Calculations with Stillinger-Weber (LAMMPS) were used to establish which biaxial strain in the (10-10) plane brings the volume per atom of Zn5Te3Se2 (R3m) to 26.28 Å³, with a tolerance of 0.06 Å³. Only the settings -2, -1, 0, +1 and +2 % were accessible in the calculations.

At 0 %, the initial value is 26.09 Å³.

The value obtained so far is too low. Since stretching a crystal usually gives it more volume, the next run uses +2 %, which gives 26.69 Å³.

The linear estimate based on the last two runs is about +0.6 %. Running at the nearest available setting, +1 %, yields 26.39 Å³.

The settings 0 % and +1 % are neighbours among those available, and the target of 26.28 Å³ lies between their results. Neither result is within the tolerance, however. The closer of the two is +1 %, with 26.39 Å³, and a straight line between the two results reaches 26.28 Å³ at about +0.6 %.

The table below collects every run from the preceding text, in the order of execution.

| strain (%) | volume per atom (Å³) |
|---|---|
| 0 | 26.09 |
| 2 | 26.69 |
| 1 | 26.39 |